## Determination of the biaxial strain in the (010) plane at which NaLiB2F8 (Amm2) attains a specified band gap

The aim is a band gap of 8.06 eV (tolerance 0.01 eV) for NaLiB2F8 (Amm2), to be reached by adjusting the biaxial strain in the (010) plane. All runs are carried out with VASP 6.6.1 at the PBEsol level. No settings other than -1, -0.5, 0, +0.5 and +1 % are available for runs.

At 0 %, a value of 8.10 eV is obtained. Too high a value is obtained, and with one run alone the direction cannot be judged. A second run at +1 % gives 8.02 eV.

A linear estimate from the last two results places the target near +0.50 %. The closest setting available is +0.5 %, which yields 8.06 eV. With this result inside the tolerance, the search is complete after three runs.

The following table lists every run mentioned in the preceding text, in the sequence in which the runs were made.

| strain (%) | band gap (eV) |
|---|---|
| 0 | 8.10 |
| 1 | 8.02 |
| 0.5 | 8.06 |